We calculate the electron affinity of 12 films with (010) faces one after another, with HSE06@PBE in GPAW, until one lands within 0.050 eV of 3.163 eV. All structures were relaxed with PBEsol before these calculations.

From earlier calculations, the candidates have the following band gaps:

| candidate | crystal structure | film | band gap (eV) |
|---|---|---|---|
| ZnCd3Se4(010) | Cm | 4.2 Å | 3.12 |
| Al2GaP3(010) | Imm2 | 17.4 Å | 1.84 |
| NaLiSb2Se4(010) | Cm | 5.7 Å | 1.06 |
| PdPtSe4(010) | P2_1/c | 5.9 Å | 1.64 |
| AlGa4As4P(010) | Cm | 6.0 Å | 0.86 |
| GaInAsP(010) | Pm | 18.3 Å | 1.61 |
| Ge4SnTe3Se2(010) | Cm | 4.1 Å | 1.03 |
| ZnSiS3(010) | Cc | 5.6 Å | 2.77 |
| ZnCd3HgTe5(010) | Cm | 6.8 Å | 2.09 |
| ZrHfO4(010) | Pc | 5.0 Å | 5.19 |
| MgCd2HgSe4(010) | Cm | 4.3 Å | 2.70 |
| PbCl2(010) | Pnma | 9.0 Å | 4.50 |

For films with (010) faces, earlier results link a larger band gap to a smaller electron affinity in most cases. The search uses this to pick candidates. The search begins with PbCl2(010), whose electron affinity is 3.214 eV. That is too high, so the next candidate has a larger band gap: ZrHfO4(010), at 5.19 eV. It gives 3.195 eV. The result matches the target of 3.163 eV within the tolerance. This is the crystal the search looks for.